Which of the crystals that contain iron has the wanted net spin moment per atom

LDA calculations in SIESTA are used to find, among 9 crystals that contain iron, one with a net spin moment per atom of 1.656 μB. A result within 0.040 μB counts as a match. Candidates are calculated one by one. All calculations start from structures that had been relaxed with PBEsol.

For each candidate, the density of states near the Fermi level is known from earlier calculations. The values follow.

| candidate | DOS within 0.2 eV of the Fermi level (states/eV per atom) |
|---|---|
| FeCoPt2 (P4/mmm) | 0.834 |
| Fe4Co4N (I4/mmm) | 1.072 |
| Fe3CoPt3 (Cm) | 1.044 |
| BaHfFeO4 (I4mm) | 0.320 |
| FeNi3 (Cu3Au type) | 0.768 |
| FeNi (WC type) | 1.031 |
| FeSb2 (I4/mcm) | 1.012 |
| FeCo2Pd2 (C2/m) | 0.997 |
| Fe4Co2NiPd (P4mm) | 1.002 |

Among crystals that contain iron, those with a higher density of states near the Fermi level mostly have a larger net spin moment per atom. The search uses this as a guide. The first candidate is FeNi. Its net spin moment per atom comes out at 1.462 μB. Below the target. The search turns to Fe4Co4N, whose density of states near the Fermi level is 1.072 states/eV per atom, a higher value. Its result is 1.678 μB. This crystal is the match. The search took two runs.